This section asks one question. What biaxial strain in the (001) plane gives Sn (diamond) a density of 5.330 g/cm³, within 0.005 g/cm³? Runs with PBE in VASP settle it. The available settings are -1, -0.5, 0, +0.5 and +1 %. No others can be used.

A first run at 0 % gives 5.354 g/cm³. The value so far is too high. It is known that stretching a crystal usually lowers its density. The next run therefore used +0.5 % and gave 5.328 g/cm³. This meets the target of 5.330 g/cm³ within the tolerance. The search ends after two runs.